### Search over share of Cu replaced by Al for a prescribed lattice parameter a of Cu (fcc)

We sought the share of Cu replaced by Al at which the lattice parameter a of Cu (fcc) reaches 4.0088 Å, within 0.0200 Å, using PET-OMAD-S calculations in UPET. Runs are available at 0, 25, 75 and 100 % and at no other settings.

At 25 %, the calculated value is 3.6298 Å.

The value is too low. A further run at 100 % was needed to determine the direction of the trend, and gives 4.0149 Å.

With the target of 4.0088 Å now matched within the tolerance, the search ends after two runs.

Interpolation between the calculated points suggests that exactly 4.0088 Å corresponds to approximately 98.8 %.